The biaxial strain in the (001) plane at which the density of Fe2Ni2N (P4/mmm) reaches 7.72 g/cm³, within 0.02 g/cm³, was determined from MACE-MPA-0 calculations performed with MACE. The available settings are restricted to -2.4, -1.2, 0, +1.2 and +2.4 %.

A value of 7.95 g/cm³ resulted from the initial run at -2.4 %. The value obtained so far was too high. Since stretching a crystal usually lowers its density, the search moved to 0 %, which gave 7.71 g/cm³. The target of 7.72 g/cm³ is thus met within the tolerance, and the search was concluded after two runs. Exactly 7.72 g/cm³ would be reached at approximately -0.10 %, as estimated by interpolation between the runs.